The thickness of a hydrogen-capped film with (11-20) faces at which GeSiC2 (R3m) attains a specified ionisation energy

The aim is to find the thickness of a hydrogen-capped film with (11-20) faces at which GeSiC2 (R3m) attains an ionisation energy of 4.548 eV (tolerance 0.010 eV). Calculations with BLYP+D3 in SIESTA are used to answer this. Prior to these calculations, all structures were relaxed using PBEsol. The runs were restricted to 4.7, 6.3, 7.9 and 9.5 Å, and no other settings can be evaluated.

Starting at 7.9 Å, the value obtained is 4.584 eV.
A second run is needed to find the direction, the first value being too high. It is made at 9.5 Å and gives 4.549 eV.
The value is sufficiently close to the target of 4.548 eV, and the search is complete after two runs.